**Screening sheets that contain tantalum for a given work function**

Among 12 sheets that contain tantalum, we look for a work function of 5.675 eV within 0.040 eV, calculating one candidate after another with rev-vdW-DF2 in VASP.

Below is the mean nearest-neighbour distance of each candidate, as obtained in earlier calculations.

\begin{tabular}{lrr}
\hline
candidate & form & mean nearest-neighbour distance (Å) \\
\hline
TaSnSe4 & 2 layers & 2.6096 \\
TaWMo2S8 & 2 layers & 2.4142 \\
TaCrTe4 & 2 layers & 2.7107 \\
TaMoS4 & single layer & 2.4313 \\
TaTe2 & single layer & 2.7542 \\
HfTaTe2S2 & 3 layers & 2.6013 \\
TaCrSe4 & single layer & 2.5189 \\
Ta2PdS6 & 2 layers & 2.4106 \\
TaSe2 & single layer & 2.6037 \\
TaMoSe4 & 2 layers & 2.5649 \\
TaSnSeS3 & 2 layers & 2.4950 \\
TaS2 & parallel, S over a deeper S & 2.4741 \\
\hline
\end{tabular}

In earlier results for sheets that contain tantalum, the mean nearest-neighbour distance and the work function mostly moved in opposite directions, with a larger mean nearest-neighbour distance matching a smaller work function. This informs which candidate comes next. First, TaSe2: the result is 4.868 eV. The result falls short of the target. We move to a smaller mean nearest-neighbour distance and take Ta2PdS6 (2.4106 Å), which yields 5.682 eV. That meets the target of 5.675 eV within the tolerance. The search ends here, after two runs.